Finding a crystal with a chosen volume per atom among crystals of space group R-3m

There are 13 crystals of space group R-3m to choose from. The target is a volume per atom of 24.78 Å³, with a tolerance of 0.70 Å³. The candidates are calculated one after another with PBEsol in CP2K 2026.2. For all candidates, the mean atomic mass is already available. The following table lists it.

| candidate | mean atomic mass (u) |
|---|---|
| AlAgO2 | 42 |
| HgSbS2 | 97 |
| BaCdCl2F2 | 60 |
| Pb2SeS | 131 |
| CaPbS2 | 78 |
| Sr2AsI | 94 |
| PdPt | 151 |
| BaHgF4 | 69 |
| HfSiO4 | 45 |
| MgGeAs2 | 62 |
| CaMgO2 | 24 |
| NaLaO2 | 48 |
| LaCuTe2 | 114 |

Earlier results for crystals of space group R-3m show a trend. Those with a higher mean atomic mass mostly have a larger volume per atom. We use this to guide the choice.

I started with CaMgO2. The calculation gives 11.51 Å³.

The result falls short of the target. The next crystal needs a higher mean atomic mass. Sr2AsI fits this with 94 u. Its result is 35.55 Å³.

Following a linear estimate, the target should lie at a mean atomic mass of about 63 u. No remaining crystal is closer to this than MgGeAs2, at 62 u. Its result is 20.46 Å³.

I drew a straight line through the last two results. It meets the target at a mean atomic mass of roughly 71 u. BaHgF4 is nearest to this, with 69 u, and gives 17.15 Å³.

With BaHgF4, the search moved in the wrong direction. This goes against the rule of thumb. Other things besides the mean atomic mass must matter. The next step follows. Since the value is too low, the search moves to a higher mean atomic mass. The next candidate is CaPbS2, with 78 u. It gives 24.71 Å³.

The result lies within the tolerance. This crystal is the answer, found after five runs.